## Selecting from crystals that contain chlorine by transverse speed of sound

Calculations with PBE in the unnamed code are used to find which of 10 crystals that contain chlorine has a transverse speed of sound of 1.9 km/s. Candidates are taken one by one, and a deviation of up to 0.1 km/s is accepted. The candidates and their known mean atomic masses are as follows.

| candidate | mean atomic mass (u) |
|---|---|
| Rb2TaCl6 (Fm-3m) | 63 |
| GaAuAsCl (I2_12_12_1) | 94 |
| Ba2SiN2Cl2 (C2/m) | 57 |
| Tl2WCl6 (Fm-3m) | 89 |
| NaLi3H8Cl4O4 (C2/m) | 13 |
| BaSrCa2N2Cl2 (R3m) | 51 |
| Cs2SnCl6 (Fm-3m) | 66 |
| Cs2MoCl6 (Fm-3m) | 64 |
| LiAgCl2 (Pmn2_1) | 46 |
| Na4MgTe2Cl2 (I4/mmm) | 49 |

For crystals that contain chlorine, earlier results show that the transverse speed of sound is mostly lower where the mean atomic mass is higher. This helps in choosing which candidate to try.

The first calculation, for GaAuAsCl, gives 1.6 km/s.

Since the value is too low, Tl2WCl6 is chosen next for its lower mean atomic mass, 89 u. It gives 1.0 km/s.

The rule of thumb fails for Tl2WCl6, whose result moved away from the target. The mean atomic mass is only part of the picture. The search goes on. Since the value is too low, Ba2SiN2Cl2 is chosen next for its lower mean atomic mass, 57 u. It gives 1.9 km/s.

The result meets the target value 1.9 km/s. This crystal is the one sought, found after three runs.